A target density among crystals of space group P4/mmm that contain platinum

Here we have 12 crystals of space group P4/mmm that contain platinum, and we want the one whose density is 10.8 g/cm³, give or take 0.5 g/cm³. The density of each candidate gets calculated with PET-MAD-S 1.6 in UPET 0.3.1, one after the other. Here is the mean atomic mass of each candidate, which is already known:

| candidate | mean atomic mass (u) |
|---|---|
| InPt6Sb | 175.88 |
| PtW | 189.46 |
| AuPt | 196.03 |
| PtRhMo6 | 109.21 |
| Ga2Pt | 111.51 |
| AgPt | 151.48 |
| CuPt | 129.31 |
| InPt5P | 160.17 |
| Al4CuPt | 61.09 |
| Al4PtRh | 67.65 |
| PtGe3TeSe3 | 97.19 |
| TlPt5Pb | 198.14 |

Here is what guides the choice: among crystals of space group P4/mmm that contain platinum, a higher mean atomic mass mostly goes with a higher density, going by earlier results.

Starting with Al4PtRh, we get a density of 6.6 g/cm³. Below the target. Next is Ga2Pt, whose mean atomic mass is higher at 111.51 u, giving 11.0 g/cm³. Here we have it: this crystal is the one we wanted.